We seek a crystal among 10 crystals of space group Cm with a mean nearest-neighbour distance of 1.9253 Å, within 0.0200 Å. The mean nearest-neighbour distance is computed for one candidate at a time. The calculations use LDA in CP2K 2026.2. Below, each candidate appears with its known mean atomic mass.

| candidate | mean atomic mass (u) |
|---|---|
| AlGa2BAs4 | 59.6 |
| Ga4SeS3 | 56.8 |
| AlIn5AsPN4 | 63.6 |
| SiGeSnC3 | 42.6 |
| AlGa2In3Sb6 | 103.5 |
| Al5GaP4N2 | 29.7 |
| BiSb3Te5Se | 129.1 |
| Ge4Sn3C3 | 68.3 |
| Cd3SeS2 | 80.1 |
| Bi2Sb2Te2SeS3 | 109.2 |

For crystals of space group Cm, mean atomic masses and mean nearest-neighbour distances mostly rise together in earlier results. So a higher mean atomic mass points to a larger mean nearest-neighbour distance. The choice follows this rule.

The first calculation is for Ge4Sn3C3. It yields 2.1504 Å. Too high. The next candidate needs a lower mean atomic mass. We take SiGeSnC3, at 42.6 u. The result is 1.9249 Å. The result meets 1.9253 Å. So this crystal is the answer.